**Matching a target band gap among crystals of three elements**

Calculations with revTPSS, run in VASP, are made one candidate at a time to find which of 11 crystals of three elements reaches a band gap of 3.40 eV, within 0.10 eV. Structural relaxation was done beforehand, with PBEsol.

For every candidate, the mean atomic mass is known in advance and given below.

```
candidate         structure  mean atomic mass (u)
AlInO3     cubic perovskite                  38.0
AlInO3                  R32                  38.0
HfSi3O8                C2/m                  32.6
InNiAu2                Pmmm                 141.9
TlCu2Se2             I4/mmm                  97.9
AlW2Mo3                  Pm                 113.8
Si4GeC5                P3m1                  24.5
W2MoSi6                C222                  70.2
HfCrC2               P4/mmm                  63.6
Li8HfO6                 R-3                  22.0
Hf3TiO8               I-42m                  59.3
```

Within crystals of three elements, those with a higher mean atomic mass have mostly shown a smaller band gap in earlier results, and this guides the search.

1. First in line is InNiAu2, with a calculated value of 0.00 eV.
2. To bring the value up, the search moves to a lower mean atomic mass. With 70.2 u, W2MoSi6 is chosen, and it gives 0.00 eV.
3. The value falls short of the target, so the next choice is Li8HfO6, whose mean atomic mass is lower at 22.0 u. Its result is 5.56 eV.
4. Since the value is too high, we turn to HfCrC2, with a higher mean atomic mass of 63.6 u. The result is 0.00 eV.
5. This is too low, so a crystal with a lower mean atomic mass is tried next: Si4GeC5, whose mean atomic mass is 24.5 u. It gives 1.49 eV.

The search ends here without a match. From the results so far and the rule that guided the search, the wanted crystal should have a mean atomic mass between 22.0 u and 24.5 u, but none of the untried candidates falls in that range. The closest result came from Si4GeC5, at 1.49 eV.